This brief looks among 10 crystals of three elements for one with an effective electron mass of 0.327 mₑ, with a tolerance of 0.020 mₑ. Runs use PBE in GPAW, one candidate at a time. I used structures that had already been relaxed with rev-vdW-DF2.

Earlier calculations supply the following minimum direct gaps for the candidates.

| candidate | structure | minimum direct gap (eV) |
|---|---|---|
| CdPbO2 | P4/nmm | 1.658 |
| Ge4Se3S | Pm | 0.978 |
| Ga2PF | R3m | 0.971 |
| Ga2PCl | R3m | 1.819 |
| LiBiO2 | P4mm | 1.692 |
| ZnGeO2 | Cmc2_1 | 2.054 |
| Ge2NF | Pmn2_1 | 0.799 |
| Na2ICl | Amm2 | 3.327 |
| Ge2NCl | Pmn2_1 | 0.983 |
| CdPbCl4 | P2/m | 3.619 |

Earlier results for crystals of three elements show that those with a larger minimum direct gap mostly have a larger effective electron mass. I use this to guide the choice.

1. The search begins with LiBiO2, with an effective electron mass of 0.623 mₑ.
2. Too high. I pick Ga2PF, with a smaller minimum direct gap of 0.971 eV, and get 0.097 mₑ.
3. Drawing a straight line through the last two points, I expect the target at a minimum direct gap of roughly 1.286 eV. I pick Ge2NCl (0.983 eV) and get 0.439 mₑ.
4. Above the target, so the next candidate should have a smaller minimum direct gap. Ge4Se3S, at 0.978 eV, gives 0.241 mₑ.

Search ended without a match. The results and the guiding rule point to a minimum direct gap between 0.978 eV and 0.983 eV, but none of the remaining candidates falls in that interval. Closest result: Ge4Se3S, with 0.241 mₑ.